For Nb3W2Mo (P3m1), the question was at which strain along [11-20] under uniaxial stress its volume per atom would equal 16.981 Å³, to within 0.006 Å³. Runs with PET-OMat-S in UPET were made to answer it. Runs were possible at -1.6, -0.8, 0, +0.8 and +1.6 % and at no intermediate or further settings.

At +1.6 %, the first run gave 17.101 Å³.

The result up to this point had been too high. As stretching a crystal usually gives it more volume, +0.8 % lay on the side that should correct this, and it gave 17.067 Å³.

The change had been in the right direction but too small, so 0 % was tried next and gave 17.035 Å³.

Drawing a straight line through the last two results placed the target near −1.35 %. The closest setting available was −1.6 %, and it gave 16.980 Å³.

The search was therefore finished, having reached 16.981 Å³ within the tolerance.

The table below collects every run from this section, in the order in which they were performed.

| strain (%) | volume per atom (Å³) |
|---|---|
| 1.6 | 17.101 |
| 0.8 | 17.067 |
| 0 | 17.035 |
| −1.6 | 16.980 |